## Which of the crystals that contain gallium has the wanted mean nearest-neighbour distance

Among 16 crystals that contain gallium, we look for one with a mean nearest-neighbour distance of 2.163 Å ± 0.030 Å. Candidates are calculated one by one with SevenNet-0 in SevenNet 0.13.0. Each candidate's mean atomic mass, known in advance, is given below.

| candidate | mean atomic mass (u) |
|---|---|
| Ga2O3 (C2/m) | 37.49 |
| AlGa2In3Sb6 (C222) | 103.45 |
| YGaO3 (I4/mcm) | 41.33 |
| GaIn3Te2Se2 (C2) | 103.42 |
| Ga2In3P5 (I-4m2) | 63.88 |
| Ga3AlN4 (Pm) | 36.52 |
| Ga3InP4 (P3m1) | 55.99 |
| Ga2In2As3P (Cm) | 78.10 |
| GaInP2 (R3m) | 61.62 |
| Sc2GaN3 (I4/mmm) | 33.61 |
| ScTa2GaO8 (Cm) | 50.38 |
| Al2Ga2SnO8 (C2/m) | 33.85 |
| GaPt2Re (Heusler) | 161.52 |
| GaIn2AsP2 (Imm2) | 72.71 |
| Ga4Sb3As (R3m) | 89.89 |
| Cr3Ga (Pm-3n) | 56.43 |

For crystals that contain gallium, a higher mean atomic mass has mostly gone with a larger mean nearest-neighbour distance in earlier results, and the choice follows this.

First candidate: Ga2In3P5, with 2.485 Å. The value exceeds the target, so the choice moves to a lower mean atomic mass. Sc2GaN3 (33.61 u) gives 2.179 Å. The search is over: this is the crystal sought. Total: two runs.